BaO (rock salt): pressure required for a given band gap

For BaO (rock salt), which pressure gives a band gap of 2.31 eV within 0.01 eV? Calculations with r2SCAN in VASP 6.6.1 decide. Only the settings 0, 1, 2 and 4 GPa are available for calculation.

Starting at 4 GPa: 2.22 eV. Since the first run already sat at an end of the range and came out too low, every remaining candidate lies on one side of it. Next: 1 GPa. Result: 2.34 eV.

The last two runs, joined by a straight line, put the target near 1.7 GPa. Run at 2 GPa, the closest available: 2.30 eV. That meets the target of 2.31 eV within the tolerance, so no further run is needed.